Which of these 9 crystals that contain selenium has a maximum zone-centre phonon frequency without LO shift of 148.69 cm⁻¹, within 6.00 cm⁻¹? We calculate the maximum zone-centre phonon frequency without LO shift for one candidate at a time, using PBE+D3(BJ) in CP2K 2026.2.

Before we start, it helps to look at the volume per atom of each candidate. These values come from earlier calculations:

<table>
<tr><th>candidate</th><th>structure</th><th>volume per atom (Å³)</th></tr>
<tr><td>AlInSe3</td><td>P6_3/mmc</td><td>24.35</td></tr>
<tr><td>ZnCdTeSe</td><td>Pmm2</td><td>28.59</td></tr>
<tr><td>K8Te3Se</td><td>Pm-3m</td><td>42.15</td></tr>
<tr><td>SrSeS</td><td>Cc</td><td>26.94</td></tr>
<tr><td>AgSe</td><td>zinc blende</td><td>25.63</td></tr>
<tr><td>Cd3HgSe2S2</td><td>Pmm2</td><td>27.12</td></tr>
<tr><td>In2SeS</td><td>P-6m2</td><td>28.05</td></tr>
<tr><td>Hg3SeS2</td><td>I-4m2</td><td>27.34</td></tr>
<tr><td>SrSnSe3</td><td>P6_3/mmc</td><td>28.11</td></tr>
</table>

Earlier results for crystals that contain selenium show that those with a larger volume per atom mostly have a lower maximum zone-centre phonon frequency without LO shift. We use this to guide our choice.

The first candidate is In2SeS, which gives 274.07 cm⁻¹.

Too high. So we look for a larger volume per atom and choose K8Te3Se, at 42.15 Å³. Its result is 149.10 cm⁻¹.

We have found our crystal, so the search is finished.